## Searching among crystals of three elements for a given Fermi velocity

Which of 9 crystals of three elements has a Fermi velocity of 2.79 ×10⁵ m/s, give or take 0.20 ×10⁵ m/s? To answer this, we calculate the Fermi velocity of one candidate after another, using vdW-DF-cx in SIESTA. The following table shows the mean nearest-neighbour distance for each candidate, as obtained in earlier calculations.

| candidate | structure | mean nearest-neighbour distance (Å) |
|---|---|---|
| NiPtMo2 | Pmmm | 2.574 |
| InCo2Sb | P-6m2 | 2.510 |
| PdIrO2 | R-3m | 2.019 |
| NbSbCl | P3m1 | 2.670 |
| Li2InNi | F-43m | 2.684 |
| InAu2Sb | P-6m2 | 2.823 |
| TiVSi2 | Immm | 2.523 |
| TiNbB | P3m1 | 2.227 |
| HfWN2 | P-6m2 | 2.188 |

The choice of candidates is guided by earlier results for crystals of three elements, in which a larger mean nearest-neighbour distance mostly comes with a higher Fermi velocity. As a first candidate we take InCo2Sb, which gives 3.73 ×10⁵ m/s. Since we are above the target, the next candidate should have a smaller mean nearest-neighbour distance. We choose TiNbB, whose mean nearest-neighbour distance is 2.227 Å, and get 2.73 ×10⁵ m/s. The search among the crystals is complete, since this one meets the target of 2.79 ×10⁵ m/s.